Target: a volume per atom of 10.998 Å³ for CrMoCN (P3m1), tolerance 0.020 Å³. Variable: biaxial strain in the (0001) plane. Calculations: PBEsol in the unnamed plane-wave code. The accessible settings are limited to -2, -1, 0, +1 and +2 %.

Run 1 at -2 %: 10.668 Å³. Stretching a crystal usually gives it more volume. With the value too low, this points to -1 % as the next setting. Result: 10.783 Å³. A straight line through the last two runs reaches the target at about +0.9 %. The nearest available setting is +1 %, which gives 10.992 Å³. This is within tolerance of the target, and the search ends.

Runs described above, in the order in which they were made:

| strain (%) | volume per atom (Å³) |
|---|---|
| -2 | 10.668 |
| -1 | 10.783 |
| 1 | 10.992 |